Which of 10 crystals that contain lanthanum has an elastic constant C12 of 26.32 GPa, within 2.00 GPa? The elastic constant C12 is calculated for one candidate at a time with PBEsol in CP2K 2026.2.

Below is the volume per atom for every candidate. These values were calculated earlier.

```json
[
  {"candidate": "LaTe", "structure": "rock salt", "volume per atom (Å³)": 33.328},
  {"candidate": "La2O3", "structure": "P-3m1", "volume per atom (Å³)": 16.284},
  {"candidate": "LaAl2", "structure": "cubic Laves", "volume per atom (Å³)": 22.289},
  {"candidate": "LaTeF", "structure": "P4/nmm", "volume per atom (Å³)": 23.266},
  {"candidate": "Ca3La3Cd2", "structure": "R-3m", "volume per atom (Å³)": 32.391},
  {"candidate": "LaN", "structure": "rock salt", "volume per atom (Å³)": 18.424},
  {"candidate": "Ca3La3Pb2", "structure": "R-3m", "volume per atom (Å³)": 32.768},
  {"candidate": "LaP", "structure": "rock salt", "volume per atom (Å³)": 27.073},
  {"candidate": "LaS", "structure": "rock salt", "volume per atom (Å³)": 24.817},
  {"candidate": "LaSe", "structure": "rock salt", "volume per atom (Å³)": 27.760}
]
```

For crystals that contain lanthanum, the elastic constant C12 mostly falls as the volume per atom rises. Earlier results show this. The choice of the next candidate follows it. LaSe is calculated first. It gives 19.59 GPa. The value falls short. Moving to a smaller volume per atom, the next candidate is LaP (27.073 Å³). It gives 26.80 GPa. That is close enough to 26.32 GPa. This crystal is the one looked for.